The search described here concerns the biaxial strain in the (0001) plane at which the minimum direct gap of WMoSe4 (P-6m2) attains 1.26 eV, allowing a deviation of 0.02 eV. It relies on calculations with r2SCAN+D3(BJ), run in VASP. Only the settings -1, 0, +1 and +2 % are accessible to calculation.

The search begins at 0 %, where the result is 1.35 eV. The result lies above the target. Since one run alone does not show which way to go, a further calculation follows at +1 %. It yields 1.25 eV. The result is therefore close enough to the target of 1.26 eV, and the search ends after two runs.